For Mg6Cd2Se3S5 (P3m1), the mean nearest-neighbour distance depends on the biaxial strain in the (0001) plane. Using PET-OMAD-S+D3(BJ) in UPET 0.3.1, we search for the biaxial strain in the (0001) plane that gives 2.466 Å, within 0.001 Å. Consider only -1.5, 0, +1.5 and +3 %, since runs at any other setting are not possible here.

The first run, at +3 %, gives 2.474 Å. The value so far is too high. Since stretching a crystal usually moves its atoms apart, the next setting is 0 %. It gives 2.459 Å. A linear estimate based on the last two runs gives about +1.4 %. At +1.5 %, the nearest available setting, the result is 2.466 Å. The value is accepted. In total, three runs were made.